Among 12 crystals that contain lead, we are looking for one whose minimum direct gap is 1.396 eV, to within 0.200 eV. Each candidate is calculated in turn with HSE06 in VASP 6.6.1.

For every candidate, the mean atomic mass is known in advance and listed below.

\begin{tabular}{lr}
\hline
candidate & mean atomic mass (u) \\
\hline
Ba2TiPbO6 (Fm-3m) & 62.57 \\
Ba3Zr2PbO9 (P-3m1) & 63.04 \\
ScTaPb2O6 (Fm-3m) & 73.63 \\
Au2SiPbS4 (I222) & 94.68 \\
CsPbI3 (Pnma) & 144.16 \\
HgPb4Te5 (C2/m) & 166.74 \\
CdPb2SeS2 (P-3m1) & 111.65 \\
CaHf2PbO6 (Imm2) & 70.03 \\
Sn3PbTe4 (Pm-3m) & 134.22 \\
CsRbPb2Br6 (P4/mmm) & 111.22 \\
BeHg2PbTe4 (R3m) & 140.97 \\
Ba4PbO5 (I4/m) & 83.65 \\
\hline
\end{tabular}

We can use what earlier results tell us about crystals that contain lead. In these, the ones with a higher mean atomic mass mostly have a smaller minimum direct gap, and this steers the search.

Our first calculation is for Au2SiPbS4, with a result of 2.335 eV. The result is above the target. We therefore move to a higher mean atomic mass and try CdPb2SeS2 (111.65 u), which gives 1.288 eV. This is the crystal that meets the target, found after two runs.